**A target maximum zone-centre phonon frequency without LO shift among crystals of space group P-4m2**

We calculate the maximum zone-centre phonon frequency without LO shift of 17 crystals of space group P-4m2 one by one with PBEsol in the unnamed plane-wave code until one reaches 206.1 cm⁻¹ within 10.0 cm⁻¹.

Earlier calculations give the mean nearest-neighbour distance of each candidate, as the following table lists.

```
candidate     mean nearest-neighbour distance (Å)
Cd4Te3Se                                   2.7506
Zn4Te3Se                                   2.5663
ZrTiCo2P2                                  2.3779
Ga2SbAs                                    2.5222
KMgScN2                                    2.2933
AlGa7As8                                   2.4511
GaIn3As2N2                                 2.2690
Al3AuAs2Se2                                2.4590
Al2Ga2As3P                                 2.4243
Sc2Al3Pd3                                  2.7682
GaInAs2                                    2.5121
AlRuN2                                     1.8909
TaAl2W5                                    2.5616
Al3AgAs2Se2                                2.4591
Al3CuAs2Se2                                2.4216
Cs2Pb2Br3Cl3                               3.0874
GeSn2C                                     2.3510
```

The choice follows a trend from earlier results for crystals of space group P-4m2: where the mean nearest-neighbour distance is larger, the maximum zone-centre phonon frequency without LO shift is mostly lower.

1. For the first candidate, AlGa7As8, the calculation yields 380.1 cm⁻¹.
2. The result is too high. A larger mean nearest-neighbour distance points to Sc2Al3Pd3, with 2.7682 Å, and the calculation gives 355.9 cm⁻¹.
3. The value exceeds the target, so we move to Cs2Pb2Br3Cl3, whose mean nearest-neighbour distance of 3.0874 Å is larger. It gives 213.2 cm⁻¹.

The result matches the target within the tolerance, which identifies this crystal as the one sought.